Task: find the biaxial strain in the (001) plane at which the density of states near the Fermi level of Sr2VO4 (I4/mmm) reaches 0.21 states/eV per atom, within 0.01 states/eV per atom. Each run calculates the density of states near the Fermi level with mBEEF in VASP 6.6.1. Geometries were relaxed with r2SCAN in a preceding step. Only the settings -1.5, -0.75, 0, +0.75 and +1.5 % are available for runs.

The first run, at 0 %, gives 0.28 states/eV per atom. The value is too high. With only one run the direction is unknown, so the next run probes +0.75 % and gives 0.33 states/eV per atom. Drawing a straight line through the last two runs puts the target at about -1.05 %. The run at -0.75 %, nearest to it, gives 0.24 states/eV per atom. A straight line through the last two runs reaches the target at about -1.25 %. The nearest available setting, -1.5 %, gives 0.21 states/eV per atom. That is close enough to 0.21 states/eV per atom, and no further runs are made.

The following table gives every run in order of execution.

```
strain (%),DOS within 0.2 eV of the Fermi level (states/eV per atom)
0,0.28
0.75,0.33
-0.75,0.24
-1.5,0.21
```